**Finding a target band gap among crystals of space group R-3c**

Which of 9 crystals of space group R-3c has a band gap of 1.14 eV, within 0.10 eV? I calculated the band gap with WC in Quantum ESPRESSO, one candidate at a time. I start from the mean nearest-neighbour distances obtained in earlier calculations, which the table below gives for each candidate.

```
candidate	mean nearest-neighbour distance (Å)
ScAlO3	1.91
Al2S3	2.37
InBO3	1.54
LiBiO3	1.96
Al2Se3	2.52
Al2O3	1.87
ScBO3	1.53
NiBiO3	2.02
LaAlO3	2.02
```

For crystals of space group R-3c, earlier results indicate that a larger mean nearest-neighbour distance mostly goes with a smaller value of band gap, and I chose the candidates with this in mind.

1. The first candidate is LaAlO3, and its band gap comes out as 3.94 eV.
2. The result lies above the target, so the next candidate was Al2Se3, with a larger mean nearest-neighbour distance of 2.52 Å. Its result is 1.16 eV.

This crystal meets the target of 1.14 eV, and I ended the search here.